The task is to find the pressure at which CaCo2SnO6 (R32) has a density of 6.54 g/cm³. A deviation of 0.01 g/cm³ is allowed. Each run is a calculation with LDA, done in CP2K 2026.2. A calculation is possible at 0, 3, 6 and 9 GPa, but at no other setting.

First, a run at 0 GPa. This gives 6.46 g/cm³.

The value so far is too low. We know that pressure raises the density. So the next setting is 6 GPa, on the side this points to. It gives 6.64 g/cm³.

A linear estimate from the last two runs gives about 2.7 GPa. The nearest available setting is 3 GPa. There we get 6.55 g/cm³.

This meets the target of 6.54 g/cm³ within the tolerance. The search took three runs.

All runs so far are collected in the following table, in order.

| pressure (GPa) | density (g/cm³) |
|---|---|
| 0 | 6.46 |
| 6 | 6.64 |
| 3 | 6.55 |